Screening crystals that contain cobalt for a target transverse speed of sound

Among 12 crystals that contain cobalt, we seek one with a transverse speed of sound of 2.248 km/s ± 0.050 km/s, computing candidates in turn with PET-OMat-S using UPET.

Earlier calculations give the volume per atom of each candidate:

\begin{tabular}{lrr}
\hline
candidate & structure & volume per atom (Å³) \\
\hline
Fe2CoPd & Pmmm & 12.8 \\
Co3W3Si2GeSn & Pm & 14.8 \\
Mn2Fe3Co3 & R-3m & 11.4 \\
Fe9Co5Ni2 & P4/mmm & 11.5 \\
Fe2CoPd2 & I4mm & 13.2 \\
FeCoSiGe & P2\_1 & 11.7 \\
CoNi2Sn6 & I4/mmm & 20.3 \\
FeCo2Ni & R-3m & 11.0 \\
Mn2Co5Pt3 & P3m1 & 12.6 \\
Co3Ge & Cu3Au type & 11.4 \\
TaAl2Co3 & Cm & 13.0 \\
CoNiB2 & Pmn2\_1 & 7.9 \\
\hline
\end{tabular}

For crystals that contain cobalt, earlier results link a larger volume per atom mostly to a lower transverse speed of sound. This guides the selection.

Co3W3Si2GeSn is tried first, with a transverse speed of sound of 2.169 km/s. Since the value lies below the target, we turn to Fe2CoPd2, whose volume per atom is smaller at 13.2 Å³. It gives 2.269 km/s. This crystal fulfils the requirement, and the search is complete after two runs.